For NaNO3 (R-3c), the aim is a minimum direct gap of 3.324 eV, within 0.004 eV. The biaxial strain in the (0001) plane is varied, and each setting is calculated with PBEsol in VASP. Runs can be carried out at -2.4, -1.2, 0, +1.2 and +2.4 %, and at no other setting.

The first setting tried is +1.2 %. It gives 3.259 eV.

The target lies above this value. A second run at −1.2 % is needed to see which way the value moves. It returns 3.303 eV.

A linear estimate from the last two results points to about −2.3 %. The closest setting that can be used is −2.4 %. It yields 3.324 eV.

This result is within the tolerance. No further run is needed.